Matching a target shear modulus among crystals that contain platinum

Among 15 crystals that contain platinum, which one reaches a shear modulus of 70.21 GPa, within 2.00 GPa? Calculations with SevenNet-0 in SevenNet 0.13.0 go through them one at a time.

Each candidate's formation energy is available from earlier work, summarised here:

```
candidate       structure  formation energy (eV/atom)
Fe2CoNi2Pt3          Cmmm                     -0.1104
Co2NiPt              Pmmm                     -0.0145
TaAgPt3                Cm                     -0.4271
MnFe7Pt8             Cmmm                     -0.1823
LiCuPt               Imma                     -0.3658
Hf3Pt2Si3            Cmcm                     -1.0047
NiPdPt2Si4             Pm                     -0.5977
MgPt4Sn             F-43m                     -0.4415
YFeNi3Pt            P-6m2                     -0.3809
PdPtTe2             P-3m1                     -0.3454
NiPtIr2Ge4             Pm                     -0.4037
Ni3PtSiGe3             Pm                     -0.4086
Co2NiPt3             C2/m                     -0.0312
MnCoNi5Pt            Pmmm                     -0.0308
Al2Pt        antifluorite                     -0.9505
```

Among crystals that contain platinum, a higher formation energy has mostly gone with a higher shear modulus in earlier results. That is used here to pick candidates. First up is Co2NiPt, which gives 77.86 GPa. That is too high, so a crystal with a lower formation energy is next: Fe2CoNi2Pt3, whose formation energy is -0.1104 eV/atom. It gives 59.15 GPa. A straight line through the last two results puts the target at a formation energy of about -0.0537 eV/atom. Of the crystals left, Co2NiPt3 comes nearest, at -0.0312 eV/atom, and gives 71.00 GPa. That is a match, which ends the search after three runs.